**Target minimum optical phonon frequency within crystals that contain gallium**

Goal: find which of 9 crystals that contain gallium has a minimum optical phonon frequency of 139 cm⁻¹, within 6 cm⁻¹. We calculate the minimum optical phonon frequency one candidate at a time with r2SCAN in the unnamed plane-wave code.

From earlier calculations we already know the bulk modulus for every candidate. Here they are:

```json
[
  {"candidate": "ScGaIn2O6", "structure": "R3", "bulk modulus (GPa)": 188},
  {"candidate": "BaGa2", "structure": "P4/nmm", "bulk modulus (GPa)": 28},
  {"candidate": "Ga2AsP", "structure": "Pmn2_1", "bulk modulus (GPa)": 80},
  {"candidate": "Ga2Au", "structure": "antifluorite", "bulk modulus (GPa)": 86},
  {"candidate": "GaIn2Sb2As", "structure": "P3m1", "bulk modulus (GPa)": 50},
  {"candidate": "GaAlN2", "structure": "P4/mmm", "bulk modulus (GPa)": 261},
  {"candidate": "AlGaInP3", "structure": "Cm", "bulk modulus (GPa)": 82},
  {"candidate": "Al5GaN6", "structure": "P31m", "bulk modulus (GPa)": 209},
  {"candidate": "Ga2InN3", "structure": "Imm2", "bulk modulus (GPa)": 175}
]
```

Earlier work on crystals that contain gallium suggests a rule of thumb: where the bulk modulus is higher, the minimum optical phonon frequency is mostly higher too. We follow it here.

We started with Ga2AsP. Its minimum optical phonon frequency comes out at 79 cm⁻¹. Below target. Next is Ga2InN3, with a higher bulk modulus (175 GPa). Result: 129 cm⁻¹. A straight line through the last two results puts the target at a bulk modulus of about 194 GPa. Of those left, ScGaIn2O6 (188 GPa) is closest, and it gives 142 cm⁻¹. This one fits 139 cm⁻¹ within the tolerance, so the search ends here after three runs.